The mean nearest-neighbour distance of ZrTiS4 (P-4m2) as a function of pressure

The study seeks the pressure at which ZrTiS4 (P-4m2) has a mean nearest-neighbour distance of 2.4549 Å, within 0.0010 Å. We run PET-OMat-S in UPET to find it. Runs are available at 0, 2, 4, 6 and 8 GPa and at no other setting.

A first calculation at 0 GPa gives 2.4731 Å. The value so far is too high. Since pressure usually brings the atoms closer together, the search moves to 4 GPa, which gives 2.4583 Å. The step helps but not enough. A run further on, at 6 GPa, returns 2.4509 Å. Between 4 GPa and 6 GPa, two adjacent settings, the result passes through 2.4549 Å. Neither setting comes within the tolerance, and the search ends here. 4 GPa lies closest with 2.4583 Å. A straight line through both results meets the target at about 4.9 GPa.